Finding the share of Ag replaced by Pt that gives TaAg4 (I4/m) the wanted formation energy

At which share of Ag replaced by Pt does the formation energy of TaAg4 (I4/m) come to -0.587 eV/atom, within 0.050 eV/atom? We answer this with SevenNet-0 calculations in SevenNet. The workflow supports runs at 0, 50, 75 and 100 % and at no other settings.

The starting point is 0 %, with a result of 0.318 eV/atom. A first run at the outermost setting gave a value that was too high. The only way to go from there is toward the other end, so we tried 75 % next and got -0.427 eV/atom.

Following a straight line through the last two runs, the target falls at about 91 %. So the next run is at 100 %, the nearest available setting, giving -0.605 eV/atom. With that, the result is within the tolerance and the search is done.